The search concerns 13 crystals of 5 elements. The aim is to find one with a mean nearest-neighbour distance of 1.364 Å ± 0.040 Å, calculating the candidates one at a time with HSE06 in VASP. The candidates and their known mean atomic masses are listed here.

| candidate | mean atomic mass (u) |
|---|---|
| BaSrScSbO6 (R3) | 49 |
| Al3B3SbP2N3 (P31m) | 28 |
| ZnCd3TeSe2S (Amm2) | 90 |
| ZrHfSiGeO8 (I-4m2) | 42 |
| Mg2ZnAl3Sb3Te3 (Cm) | 79 |
| CdCu2SnSe2S2 (Pc) | 73 |
| HfCd2Cu4SnS8 (Amm2) | 65 |
| AlGa3Te2Se2S2 (P1) | 71 |
| Na2InH4O4F (P4/nmm) | 21 |
| Mg2Ge2SbAs2P (C2) | 62 |
| BeCu2GeTe3Se (P1) | 84 |
| Zn4AlGaAg2Se8 (Amm2) | 75 |
| Ba2Ca2BiSbS (I4mm) | 103 |

Previous results for crystals of 5 elements relate the two properties. Those with a higher mean atomic mass mostly have a larger mean nearest-neighbour distance, and this directs the choice.

For the first candidate, ZrHfSiGeO8, the calculated mean nearest-neighbour distance is 1.753 Å. To bring the value down, a candidate with a lower mean atomic mass is taken: Na2InH4O4F, at 21 u. The result is 1.360 Å. The result matches the target of 1.364 Å within the tolerance. This crystal is the one looked for.